The biaxial strain in the (0001) plane is adjusted until the density of WMo3Te7Se (P3m1) lies within 0.020 g/cm³ of 8.140 g/cm³. Each run uses r2SCAN+rVV10 as implemented in VASP 6.6.1. The available runs cover the settings -1.5, -0.75, 0, +0.75 and +1.5 %. No other setting can be run.

The first run, at 0 %, gives 7.961 g/cm³. The last result was too low. The correction follows from the fact that stretching a crystal usually lowers its density. The next run was made at −0.75 %. This gave 8.050 g/cm³. A straight line through the last two runs reaches the target at about −1.51 %. The nearest available setting is −1.5 %, which gives 8.142 g/cm³. This result lies within the tolerance, so the search ends here.